## Determination of the strain along [010] under uniaxial stress at which AlGa2N3 (Cmc2_1) attains a prescribed volume per atom

For AlGa2N3 (Cmc2_1), the strain along [010] under uniaxial stress is sought at which a volume per atom of 11.19 Å³ is obtained, with a tolerance of 0.01 Å³. All runs were carried out with WC in SIESTA 5.4.2. Runs can be carried out at 0, +1.2, +2.4 and +3.6 % and at no other settings.

A first run at +1.2 % gives 11.26 Å³.

It is known that stretching a crystal usually gives it more volume. With the value so far too high, 0 % was therefore calculated next, giving 11.19 Å³. Since the deviation from 11.19 Å³ is within the tolerance, this setting was accepted and the search was terminated after two runs.